There are 11 films that contain antimony to choose from, and the target is an ionisation energy of 4.721 eV, within 0.020 eV. Each candidate gets its own r2SCAN calculation in VASP 6.6.1. The structures themselves come from an earlier relaxation with PBE.

For every candidate, the band gap is known from previous calculations:

| candidate | crystal structure | film | band gap (eV) |
|---|---|---|---|
| GaIn2Sb3(100) | I-4m2 | 9.2 Å | 0.7 |
| Al2Ga2BiSb2As(11-20) | – | 9 Å, As at the surface | 0.9 |
| Al2In2SbP3(11-20) | – | 8 Å, Sb at the surface | 1.6 |
| AlGaSbP(11-20) | R3m | 8.3 Å | 1.2 |
| Li3Sb(0001) | P6_3/mmc | 16.7 Å | 1.1 |
| Al5SbAs3P(010) | Imm2 | 4.1 Å | 1.7 |
| InSb(110) | zinc blende | 18.8 Å | 0.5 |
| AlInSbAs(11-20) | R3m | 8.8 Å | 1.2 |
| NaSbSeS(11-20) | R3m | 10.2 Å | 1.3 |
| Al4Bi2SbP(11-20) | P3m1 | 10.8 Å | 1.0 |
| ZnSnSb2(110) | I-42d | 9.0 Å | 0.2 |

Among films that contain antimony, a larger band gap has mostly gone together with a higher ionisation energy in earlier results, and that pattern guides the search.

1. Starting with AlGaSbP(11-20), the calculation gives 5.242 eV.
2. Too high, then. Next is GaIn2Sb3(100), whose band gap of 0.7 eV is smaller, and it yields 4.756 eV.
3. Above the target, then. Next in line is InSb(110), chosen for its smaller band gap of 0.5 eV, and it gives 4.722 eV.

This crystal fits, and the search ends here.